Using PBEsol in VASP, we search for the biaxial strain in the (0001) plane at which the volume per atom of Fe2BiSbO6 (R3) lies within 0.020 Å³ of 11.752 Å³. In this exercise the calculations can be carried out only at the settings -1.5, -0.75, 0, +0.75 and +1.5 %, so the answer must be chosen from among these values.

Our first run is made at 0 %, and it gives 11.573 Å³.

So far the value is too low. Since stretching a crystal usually gives it more volume, the next setting should lie on the side that corrects this, and we therefore try +1.5 %, which gives 11.763 Å³.

Since this is close enough to the target of 11.752 Å³, no further runs are needed.